The question in this part is which of 13 crystals of space group P-4m2 has a band gap of 2.35 eV, within 0.10 eV, where the band gap is calculated for one candidate at a time with rSCAN in GPAW. For the structures, I used geometries that had been relaxed earlier with PBE. Each candidate is listed below together with its mean atomic mass, which was known in advance.

```json
[
  {"candidate": "ZrHfO4", "mean atomic mass (u)": 56},
  {"candidate": "GaInSb2", "mean atomic mass (u)": 107},
  {"candidate": "GaInAs2", "mean atomic mass (u)": 84},
  {"candidate": "GaAlAs2", "mean atomic mass (u)": 62},
  {"candidate": "Mg2PbP2", "mean atomic mass (u)": 64},
  {"candidate": "Al2SbAs", "mean atomic mass (u)": 63},
  {"candidate": "HfSnO4", "mean atomic mass (u)": 60},
  {"candidate": "GaAlSb2", "mean atomic mass (u)": 85},
  {"candidate": "Nb4Pd3P8", "mean atomic mass (u)": 63},
  {"candidate": "Al2AsP", "mean atomic mass (u)": 40},
  {"candidate": "InBAs2", "mean atomic mass (u)": 69},
  {"candidate": "In2AsP", "mean atomic mass (u)": 84},
  {"candidate": "ZrTiO4", "mean atomic mass (u)": 34}
]
```

The choice of candidates was guided by earlier results for crystals of space group P-4m2, which show that those with a higher mean atomic mass mostly have a smaller band gap.

Starting with GaInAs2, the band gap comes out as 0.00 eV. As this is too low, a crystal with a lower mean atomic mass was needed, so ZrHfO4 (mean atomic mass of 56 u) came next and gave 4.76 eV. According to a straight line through the last two results, a mean atomic mass of about 70 u should meet the target. The closest of the remaining crystals is InBAs2, with 69 u, which gives 0.00 eV. The result is too low, which points to a lower mean atomic mass. The next candidate is therefore HfSnO4, with a mean atomic mass of 60 u, and it gives 2.29 eV. Since this result lies within the tolerance, this crystal is the one being looked for, and the search was complete after four runs.